# The share of Te replaced by Se that brings Sn3Te2S2 (P-1) to the wanted lattice parameter c

The question is at which share of Te replaced by Se the lattice parameter c of Sn3Te2S2 (P-1) reaches 7.7785 Å, within 0.0010 Å. I answer it with PBEsol calculations in VASP 6.6.1. The available runs cover 0, 25, 50, 75 and 100 %, with nothing in between.

I start at 50 % and get 7.7942 Å.

That is too high, and one run does not tell me which way to go, so I make a second run at 75 %. It gives 7.7819 Å.

The last step goes the right way but not far enough, so I move on to 100 %. It gives 7.7789 Å.

This meets the target 7.7785 Å within the tolerance, so no further runs are needed.